Matching a chosen minimum direct gap within crystals of space group Fm-3m that contain oxygen

Aim: find among 16 crystals of space group Fm-3m that contain oxygen one whose minimum direct gap is 1.370 eV, within 0.100 eV. Candidates are run one by one with rSCAN in VASP 6.6.1. The mean nearest-neighbour distance of each candidate is known from earlier calculations:

```
candidate  mean nearest-neighbour distance (Å)
Ba2NaIO6                                2.1313
Ba2NaBrO6                               2.0668
BaSrZr2O6                               2.2594
Rb2TaNbO6                               2.1866
Rb2NbBiO6                               2.2077
Ba2NaClO6                               1.9882
K2NbVO6                                 2.0788
Li2NbVO6                                2.0364
Rb2NbSbO6                               2.1804
Rb2NbVO6                                2.1081
Ba2TiSnO6                               2.1701
Ca2ZrSnO6                               2.1896
NbVAg2O6                                2.0582
NaLaZr2O6                               2.2276
Sr2TiSnO6                               2.1315
NaLaTi2O6                               2.0987
```

Among crystals of space group Fm-3m that contain oxygen, a larger mean nearest-neighbour distance has mostly gone with a larger minimum direct gap in earlier results. The search uses this as a guide.

1. A first run on Li2NbVO6 returns a minimum direct gap of 0.835 eV.
2. That is too low, so a crystal with a larger mean nearest-neighbour distance is next: Ba2NaBrO6, whose mean nearest-neighbour distance is 2.0668 Å. It gives 1.422 eV.

This crystal is the one sought, and the search ends.